The pressure at which Zr2HfSnS8 (I-4) reaches a target lattice parameter c

This entry records a search for the pressure that brings the lattice parameter c of Zr2HfSnS8 (I-4) to 12.6668 Å, with a tolerance of 0.0090 Å. Each run uses PBEsol in VASP 6.6.1. Results can only be obtained for 0, 1, 2 and 4 GPa.

Starting at 0 GPa, the result is 12.8471 Å. At this stage the result is too high. It is known that pressure usually shortens the lattice parameters, so the search moved to 1 GPa, which gave 12.7971 Å. A straight line through the last two runs reaches the target at about 3.6 GPa. The nearest available setting is 4 GPa, which gives 12.6624 Å. This meets the target within the tolerance, so the search is complete after three runs.